Biaxial strain in the (0001) plane required for a target mean nearest-neighbour distance in ZrMo2N3 (P-3m1)

The question is which biaxial strain in the (0001) plane brings the mean nearest-neighbour distance of ZrMo2N3 (P-3m1) to 2.1996 Å, within 0.0020 Å. Calculations with PET-MAD-S 1.6 in UPET answer it. The available settings are limited to -2, -1, 0, +1 and +2 %.

The first run, at 0 %, gives 2.1801 Å. The value is too low. Since stretching a crystal usually moves its atoms apart, the next setting is +2 %, which gives 2.2000 Å. The target was 2.1996 Å. This result is within tolerance, and the search stops here. The interpolated setting for exactly 2.1996 Å is about +1.96 %.